**Mean nearest-neighbour distance of Li3LaBi2 (P-3m1) as a function of biaxial strain in the (0001) plane**

Which biaxial strain in the (0001) plane gives Li3LaBi2 (P-3m1) a mean nearest-neighbour distance of 2.929 Å within 0.004 Å? Calculations with PBEsol in VASP 6.6.1 answer this. The accessible settings are limited to -2, -1, 0, +1 and +2 %.

We start at -2 % and obtain 2.863 Å. The current value is too low. It is known that stretching a crystal usually moves its atoms apart. Accordingly, -1 % comes next and yields 2.885 Å. By a linear estimate, the target lies at about +1.0 %. The next run uses +1 %, the nearest available, and gives 2.931 Å. That matches the target of 2.929 Å within the tolerance, and the search stops here.